**Locating the pressure at which ZrIr2MoSi2 (Pmc2_1) attains a target lattice parameter c**

For ZrIr2MoSi2 (Pmc2_1), the pressure required for a lattice parameter c of 6.404 Å within 0.003 Å is located by successive r2SCAN runs in VASP 6.6.1. Calculations are available only at the following settings: 0, 2, 4 and 8 GPa.

The first setting, 0 GPa, yields 6.442 Å.

It is known that pressure usually shortens the lattice parameters. As the value so far is too high, the search moves to 4 GPa, which gives 6.406 Å.

This lies within the tolerance, and the search ends.